Selection of films that contain silicon by ionisation energy

The target is an ionisation energy of 5.1 eV, with a tolerance of 0.2 eV. The candidates are 10 films that contain silicon. The ionisation energy comes from revPBE calculations in SIESTA, one crystal at a time. All calculations start from structures that had been relaxed with PBE.

Earlier calculations give the band gap of each candidate. They are listed below.

| candidate | crystal structure | film | band gap (eV) |
|---|---|---|---|
| CaAl2SiPb(11-20) | P3m1 | 4.3 Å | 0.75 |
| SiC(110) | zinc blende | 7.7 Å, H-capped | 2.15 |
| TiSiO4(110) | I4_1md | 4.4 Å | 3.31 |
| SiGe3(11-20) | P3m1 | 12.0 Å, H-capped | 1.08 |
| SiGeN2O(100) | P2_1 | 19.3 Å | 3.01 |
| Ti2SiTe6(010) | C2/m | 3.6 Å | 0.48 |
| BaAl2Si2(010) | Pnma | 4.3 Å | 0.49 |
| ZnSiO3(100) | C2/m | 5.0 Å | 2.15 |
| Si2GeC(11-20) | R3m | 3.5 Å | 0.56 |
| SiGeO4(100) | Cmmm | 6.1 Å | 3.02 |

The choice is guided by earlier results for films that contain silicon. In these, a larger band gap mostly comes with a higher ionisation energy. Starting with SiGeO4(100) gives 8.0 eV. This is too high. A crystal with a smaller band gap is next: SiGe3(11-20), with 1.08 eV. It gives 4.4 eV. The value falls short. Moving to a larger band gap, the next candidate is SiC(110) (2.15 eV). It gives 5.1 eV. The search ends with this crystal, after three runs. Its result is within the tolerance.